Among 9 crystals that contain niobium, we look for a density of states near the Fermi level of 0.791 states/eV per atom. A deviation of up to 0.020 states/eV per atom is accepted. Candidates are calculated one by one with PBEsol, using the unnamed code. The table lists the volume per atom for each candidate. These values come from earlier calculations.

| candidate | structure | volume per atom (Å³) |
|---|---|---|
| Nb4W5 | P-3m1 | 16.4 |
| Nb2GeC | P6_3/mmc | 14.1 |
| TaNb3 | Fm-3m | 17.6 |
| HfNbN | P3m1 | 14.2 |
| HfTaNbC3 | P3m1 | 11.4 |
| K2NbBiO6 | Pmm2 | 13.8 |
| Nb2CuRu | P4/mmm | 15.1 |
| NbWCN | Pmm2 | 10.5 |
| NbCu2 | Immm | 13.5 |

We use a trend from earlier results. In crystals that contain niobium, the density of states near the Fermi level is mostly higher when the volume per atom is larger.

We start with K2NbBiO6. The result is 0.247 states/eV per atom.

Since the result is too low, we choose a crystal with a larger volume per atom. This is TaNb3, at 17.6 Å³. Its result is 1.441 states/eV per atom.

From a straight line through the two most recent points, a volume per atom of about 15.5 Å³ is expected to meet the target. Among those left, Nb2CuRu (15.1 Å³) is nearest, and its result is 0.804 states/eV per atom.

This crystal meets the target of 0.791 states/eV per atom. The search ends after three runs.